The goal is an ionisation energy of 5.469 eV, within 0.010 eV, for HfPt3Se8 (single layer). The setting to adjust is the biaxial strain in its plane, and each run uses PBEsol in VASP 6.6.1. Runs can only be set up at the following settings: 0, +0.8, +1.6 and +2.4 %.

We start at 0 % and obtain 5.236 eV. Since the starting setting was an extreme one and its result came out too low, the search can only move in one direction. Trying +0.8 % gives 5.316 eV. From a linear estimate based on the last two runs, the target lies near +2.33 %. The closest setting we can use is +2.4 %, giving 5.465 eV. With this, the result is within the tolerance and we stop after three runs.

In the table that follows, the runs described above are given in the same order as they were run.

| strain (%) | ionisation energy (eV) |
|---|---|
| 0 | 5.236 |
| 0.8 | 5.316 |
| 2.4 | 5.465 |